In this exercise we ask at which biaxial strain in the (001) plane the strain normal to the plane of Be2Si (antifluorite) reaches -0.633 %, within 0.100 %. We answer the question with PBEsol calculations in Quantum ESPRESSO. For this task, the runs have been set up at -1, -0.5, +0.5 and +1 % and at no other settings.

The first calculation, at +1 %, yields -1.258 %.

Our current result is too low, and we know that a crystal that is stretched in a plane usually gets thinner across it. This tells us which side of the range to search, and the next run, with -0.5 %, gives 0.604 %.

A linear estimate from the last two runs puts the target at roughly +0.50 %. The nearest setting available is +0.5 %, which gives -0.638 %.

That is close enough to the target of -0.633 %, and the search stops after three runs.